Take 11 crystals of space group R3m. We're looking for a band gap of 2.616 eV, to within 0.080 eV. We compute one candidate at a time, with HSE06 in VASP 6.6.1. One thing to know: the crystal structures came from an earlier relaxation with PBEsol. For each candidate we already know the mean atomic mass. Here it is:

| candidate | mean atomic mass (u) |
|---|---|
| Mg2TeSe | 64 |
| Si6Ge | 34 |
| ZnSn4Te4Se | 113 |
| MgHgAsBr | 95 |
| ZnAlPS | 39 |
| Mg2BiCl | 73 |
| LiAlS2 | 25 |
| ZnCd4Te5 | 115 |
| ScAgTe2 | 102 |
| Al5As4P | 47 |
| ZnSiN2 | 30 |

For crystals of space group R3m, a higher mean atomic mass mostly goes with a smaller band gap. That is what earlier results show. So it guides our choice.

The first run is ZnCd4Te5, and it gives 1.560 eV. That's below the target. We go for a lower mean atomic mass: Mg2BiCl, with 73 u. Result: 0.591 eV. The result for Mg2BiCl moved away from the target. That goes against the rule of thumb. So the mean atomic mass isn't all that counts. We keep going. Since the result is below the target, the next candidate has a lower mean atomic mass. The choice is LiAlS2 (25 u), which gives 2.654 eV. That is within the tolerance of the target. So we have found it, after three runs.